Using the unnamed code with r2SCAN, runs for KSrCO3F (P-6m2) at different values of strain along [0001] under uniaxial stress are made until the mean nearest-neighbour distance comes within 0.001 Å of 1.835 Å. We can run at -0.75, 0, +0.75 and +1.5 %, with nothing in between.

A first run is made at 0 % and gives 1.828 Å.
Because stretching a crystal usually moves its atoms apart, a value that is too low means stepping toward +1.5 %. Result: 1.842 Å.
A straight line through the last two runs reaches the target near +0.75 %. The nearest available setting is +0.75 %, which gives 1.835 Å.
Close enough to 1.835 Å. Done after three runs.

Runs so far, in chronological order:

| strain (%) | mean nearest-neighbour distance (Å) |
|---|---|
| 0 | 1.828 |
| 1.5 | 1.842 |
| 0.75 | 1.835 |